In this exercise we search among 10 crystals that contain sulfur for one whose minimum direct gap is 2.231 eV within 0.080 eV. Each candidate is calculated in turn with PBE+D4 in VASP. We start from structures that had already been relaxed with PBEsol.

For each candidate we already know the mean atomic mass, as shown in the following table.

```
candidate  structure  mean atomic mass (u)
Cu6HS2Cl          C2                  48.2
Ag6HS2Cl          C2                  74.8
MgCd3S4         Cmmm                  61.2
Zn3CdSO3          Pm                  48.6
Cd4SiS6           Cc                  60.9
Li6HS2Cl          C2                  14.2
Cd4TeSe2S         Pm                  95.9
ZnS         wurtzite                  48.7
Na2S            Pnma                  26.0
CsCu3S2         C2/m                  64.6
```

For crystals that contain sulfur, earlier results indicate that mean atomic mass and minimum direct gap mostly run against each other. A higher mean atomic mass tends to mean a smaller value of minimum direct gap, and we let this steer the search.

We start with CsCu3S2, for which the calculation gives 0.740 eV. This is too low, so we turn to a crystal with a lower mean atomic mass: Na2S, whose mean atomic mass is 26.0 u. It gives 2.249 eV. The result meets the condition, so this is the crystal sought, found after two runs.